## Finding the biaxial strain in the (001) plane at which Nb4CN2 (I4/mmm) reaches a target in-plane stress

Question: at which biaxial strain in the (001) plane does the in-plane stress of Nb4CN2 (I4/mmm) reach 4.952 GPa, within 1.000 GPa? Calculations with r2SCAN in VASP answer it. Runs are possible only at -1.5, -0.75, +0.75 and +1.5 %.

At +1.5 %, the first result is 8.710 GPa. With the value too high, the search turns to -0.75 %, because more stretching needs more tensile stress. The run gives -5.023 GPa. The last two runs, joined by a straight line, point to about +0.88 %. The next run, at +0.75 %, the nearest available setting, gives 4.570 GPa. That is within the tolerance. The search ends after three runs.

Here are the runs, listed in the order in which they were carried out.

| strain (%) | in-plane stress (GPa) |
|---|---|
| 1.5 | 8.710 |
| -0.75 | -5.023 |
| 0.75 | 4.570 |